We look for the biaxial strain in the (001) plane that brings the minimum direct gap of AlBN2 (P-4m2) to 2.729 eV, within 0.010 eV, calculating each setting with PBEsol in Quantum ESPRESSO 7.5. Only the settings 0, +1.5, +3 and +4.5 % are available, so the search is limited to these values.

We start at 0 % and get 2.938 eV. The value from the first run, made at the extreme setting, is too high. With only one direction left, we take +3 % next. The result is 2.732 eV. The value lies within the tolerance of the target, so no further runs are needed.